# Screening crystals that contain tin by elastic constant C44

The search asks which of 8 crystals that contain tin has an elastic constant C44 of 12 GPa, within 2 GPa. The elastic constant C44 is calculated with MACE-MPA-0 in MACE, one candidate at a time. The table below shows the formation energy of every candidate, as known from earlier calculations.

| candidate | formation energy (eV/atom) |
|---|---|
| Mn3Al3IrSn (P-6m2) | -0.114 |
| NaSnP (P4/nmm) | -0.058 |
| TiSnPb2O6 (I4mm) | -1.986 |
| Zr2GeSnO8 (I-42m) | -2.610 |
| InCu3Au3Sn5 (P3m1) | -0.097 |
| Sr3Ta2SnO9 (P4/mmm) | -2.794 |
| LaInRh2Sn (I4mm) | -0.611 |
| SnSbPS6 (R3) | -0.081 |

The choice of candidates followed a trend seen in earlier results for crystals that contain tin, where a higher formation energy mostly comes with a lower elastic constant C44.

Calculating Zr2GeSnO8 first yields an elastic constant C44 of 41 GPa. Being above the target, this calls for a higher formation energy. The next candidate is therefore LaInRh2Sn, whose formation energy of -0.611 eV/atom leads to 12 GPa. At 12 GPa, the result for LaInRh2Sn is close enough to 12 GPa, and the search stops after two runs.